### Finding the isotropic strain that gives TiO2 (rutile) a chosen width of the top valence band

Suppose we need the width of the top valence band of TiO2 (rutile) to be 1.71 eV, within 0.01 eV. We find the isotropic strain that achieves this by calculating with PBE in the unnamed plane-wave code at one setting after another. The available settings are -3, -2.4, -1.8, -1.2, -0.6 and 0 %. Any answer therefore has to be one of these values.

We begin at -3 % and obtain 1.73 eV. With the starting setting at one extreme and its result too high, the remaining options all lay in one direction. Following that direction, -2.4 % was run next and gave 1.70 eV.

This result meets the target within the tolerance, so we stopped the search at this point. Interpolated between the runs we have, a value of exactly 1.71 eV lies at about -2.600 %.